The goal is to find, among 14 crystals that contain yttrium, a crystal with an elastic constant C11 of 238 GPa. A deviation of 10 GPa is accepted. The elastic constant C11 of each candidate is computed separately with PET-MAD-S 1.6 in UPET 0.3.1. Earlier calculations give the mean nearest-neighbour distance for every candidate. The following table lists them.

```
candidate      structure  mean nearest-neighbour distance (Å)
YAs            rock salt                                2.910
LaYCF               R-3m                                2.546
Y4GaSb              R-3m                                3.016
YNi2Si2           I4/mmm                                2.436
YScAg2H8             I-4                                1.926
NaYS2               R-3m                                2.792
YPb2              P6/mmm                                3.229
YGa6InN8           P-42m                                1.997
Y2Sc2InN5         I4/mmm                                2.253
La3YC              Pm-3m                                2.887
Y3ScGa4In4N12       P3m1                                2.226
Y6AlGaC2           Fm-3m                                2.634
Y3Sc2InN6           P3m1                                2.351
Ca2Y2Bi2C          P-6m2                                2.793
```

Among crystals that contain yttrium, a larger mean nearest-neighbour distance mostly goes with a lower elastic constant C11. The search uses this rule to choose the next candidate.

The first candidate is Y6AlGaC2. Its elastic constant C11 comes out as 183 GPa. This is too low. A crystal with a smaller mean nearest-neighbour distance is next: YNi2Si2, with 2.436 Å. It gives 234 GPa. This crystal meets the requirement. The search ends after two runs.